Using VASP at the LDA level, we search for the biaxial strain in the (001) plane at which Li2CN2 (I4/mmm) attains a minimum direct gap of 3.423 eV, to within 0.010 eV. No settings other than -3, -1.5, 0, +1.5 and +3 % were included in the calculations.

A first run is performed at -1.5 % and gives 3.483 eV. This exceeds the target, and a single run does not indicate the direction of change, so a second run is performed at +1.5 %, giving 3.379 eV.

The last two runs, joined by a straight line, indicate a setting of about +0.2 %. The nearest available choice is 0 %, returning 3.428 eV. This value meets the target within the tolerance, and no further calculations are required.

The runs described above are listed below in the order in which they were carried out.

```json
[
  {"strain (%)": -1.5, "minimum direct gap (eV)": 3.483},
  {"strain (%)": 1.5, "minimum direct gap (eV)": 3.379},
  {"strain (%)": 0, "minimum direct gap (eV)": 3.428}
]
```